The question was which of 12 crystals of space group P6_3/mmc that contain carbon had a density of 7.5 g/cm³, within 0.4 g/cm³. The density was calculated for one candidate at a time with SevenNet-0 in SevenNet 0.13.0.

For all candidates, the mean atomic mass was known beforehand:

```
candidate  mean atomic mass (u)
Zr2TiC                    60.58
Zr2CO                     52.61
TaW3C2                   126.08
Sc2GaC                    42.91
Nb2SnC                    79.13
Zr2CS                     56.63
Nb2InC                    78.16
Zr2TlC                    99.71
Nb2GeC                    67.61
TaC                       96.48
Ti2AlC                    33.68
ZrW3C2                   111.13
```

The choice of candidates followed earlier results for crystals of space group P6_3/mmc that contain carbon, in which a higher mean atomic mass mostly came with a higher density.

First, Nb2SnC was taken, giving a density of 8.1 g/cm³. A candidate with a lower mean atomic mass was needed because the result was too high. Nb2InC, with 78.16 u, gave 8.0 g/cm³. Since the value exceeded the target, the next candidate was Nb2GeC, with a lower mean atomic mass of 67.61 u. Its result was 7.7 g/cm³. This crystal matched the target of 7.5 g/cm³, and the search was ended after three runs.